Shear strain between [0001] and [11-20] as a control parameter for the band gap of B6As (R-3m)

The aim was to identify the shear strain between [0001] and [11-20] at which B6As (R-3m) has a band gap of 2.49 eV, within 0.01 eV. To this end, PBEsol calculations were carried out with Quantum ESPRESSO 7.5. Only the settings 0, +0.75, +1.5 and +2.25 % could be sampled in the calculations.

The first calculation, performed at 0 %, yielded 2.62 eV.

The first run sat at the edge of the available settings and exceeded the target. The search therefore moved inward to +0.75 %, where the result was 2.56 eV.

A straight line through the last two runs reaches the target at about +1.62 %. The nearest available setting, +1.5 %, gave 2.49 eV.

This result agrees with the target within the tolerance, so that no further runs were required.